## Search over pressure for a target density of BeAl (WC type)

I wanted to know at which pressure the density of BeAl (WC type) reaches 2.52 g/cm³, within 0.01 g/cm³. I answered this with calculations using LDA in Quantum ESPRESSO 7.5. Only the settings 0, 2, 4, 6 and 8 GPa are open to calculation here.

The first run, at 6 GPa, gives 2.57 g/cm³. So far the value is too high. Since pressure raises the density, I moved to 2 GPa, which gives 2.48 g/cm³. Drawing a straight line through the last two points puts the target at about 3.8 GPa. At 4 GPa, the closest available setting, the result is 2.53 g/cm³. I accepted this value, since it lies within the tolerance, and made no further runs.